This search looked for the biaxial strain in the (001) plane that gave AlGaO3 (Cm) a band gap of 3.114 eV, within 0.010 eV. The band gap was calculated with PBEsol, using the unnamed code. Runs were possible only at the settings -0.75, 0, +0.75 and +1.5 %, so the calculations were limited to these values.

At +1.5 %, the first calculation gave 2.966 eV. With the first result too low at the outermost setting, only one direction was left to search. I then ran +0.75 %, and it gave 3.044 eV. A linear estimate from the last two runs put the target at about +0.08 %. The closest setting available was 0 %, and the run there gave 3.115 eV. Since this lay within the tolerance, no further runs were needed, and three runs had been made in total.